## Adjusting biaxial strain in the (110) plane to reach a chosen mean nearest-neighbour distance in NaPb3 (P4/mmm)

The question addressed is which biaxial strain in the (110) plane gives NaPb3 (P4/mmm) a mean nearest-neighbour distance of 3.33 Å to within 0.01 Å. The answer comes from a series of r2SCAN calculations in GPAW. Calculations are limited to a fixed set of settings, namely -2.25, -1.5, -0.75 and 0 %.

The first run, at 0 %, gives 3.41 Å. It is known that stretching a crystal usually moves its atoms apart. With the value so far too high, the workflow continues on the side this indicates and calculates −0.75 %, which yields 3.38 Å.

From the last two points, a linear estimate places the target at roughly −2.00 %. The run at −2.25 %, the closest setting on offer, returns 3.33 Å. The value is close enough to the target, and the workflow ends the search at this point.